Screening crystals of space group I-4m2 that contain phosphorus for a set minimum optical phonon frequency

Among 13 crystals of space group I-4m2 that contain phosphorus, we are looking for one whose minimum optical phonon frequency is 45 cm⁻¹, to within 2 cm⁻¹. Each candidate is calculated in turn with PET-OMAD-S in UPET.

The table below gives the volume per atom for each candidate, taken from earlier calculations.

| candidate | volume per atom (Å³) |
|---|---|
| AlGa2P3 | 20.2 |
| In3As2P | 27.3 |
| GaIn2AsP2 | 24.4 |
| Al3As2P | 22.0 |
| In3SbP2 | 28.2 |
| GaIn2P3 | 23.6 |
| Al2GaP3 | 20.3 |
| Ga5AsP4 | 20.6 |
| AlGa2As2P | 21.9 |
| AlB2AsP2 | 14.9 |
| Ga3SbP2 | 22.6 |
| Ga3As2P | 21.8 |
| Al5As2P3 | 21.4 |

Earlier results show that, for crystals of space group I-4m2 that contain phosphorus, the minimum optical phonon frequency is mostly lower where the volume per atom is larger. This is the rule we use to pick candidates.

Our first calculation is for Ga3SbP2, with a result of 64 cm⁻¹. That is too high, so next we take a crystal with a larger volume per atom: GaIn2AsP2, whose volume per atom is 24.4 Å³. It gives 53 cm⁻¹. The value lies above the target, so we turn to In3As2P, whose volume per atom of 27.3 Å³ is larger. It comes out at 49 cm⁻¹. Too high. The next candidate should have a larger volume per atom, so we pick In3SbP2, with 28.2 Å³, and get 44 cm⁻¹. With that, this crystal meets the target of 45 cm⁻¹, and no further candidates need checking.